### The formation energy across crystals of space group R-3c and the choice of a candidate

The aim of this numerical experiment is to find, among 10 crystals of space group R-3c, one whose formation energy is -3.0237 eV/atom within 0.0700 eV/atom. The formation energy is calculated with PBEsol in GPAW, one candidate at a time.

The starting point is the volume per atom of the candidates, taken from earlier calculations and given in the following table.

```
candidate  volume per atom (Å³)
FeCO3                     9.438
ZrCdS3                   21.866
Ti3N2                    10.951
Al2O3                     8.654
NaS3N                    18.005
Al5Co                    14.354
YAlSe3                   22.252
AgPO3                     9.128
LuBS3                    20.391
NaSe3N                   25.707
```

In earlier results for crystals of space group R-3c, those with a larger volume per atom have mostly shown a higher formation energy too, and the selection of candidates relies on this.

The first candidate is Ti3N2, for which the formation energy comes out as -1.6221 eV/atom. Because the last result is too high, we move to Al2O3, whose volume per atom of 8.654 Å³ is smaller. The calculation yields -3.0653 eV/atom. This lies within the tolerance around the target of -3.0237 eV/atom, so this crystal is the one sought, found after two runs.